The minimum direct gap of AlB3As2N2 (Pmm2) as a function of pressure

This section reports on a search for the pressure at which AlB3As2N2 (Pmm2) attains a minimum direct gap of 0.65 eV, with a tolerance of 0.02 eV. All runs use rev-vdW-DF2 in VASP. Calculations can be carried out only at the following settings: 0, 2, 4 and 6 GPa.

The initial run was made at 0 GPa and produced 1.00 eV. The first run used the setting at one end of the range, and its value came out too high. That leaves only the settings on one side, so 2 GPa is tried next. It gives 0.78 eV. A linear estimate from the last two results places the target at about 3.2 GPa. The run was made at 4 GPa, the closest setting available, and yielded 0.64 eV. This lies within the tolerance of the target, and the search is concluded after three runs.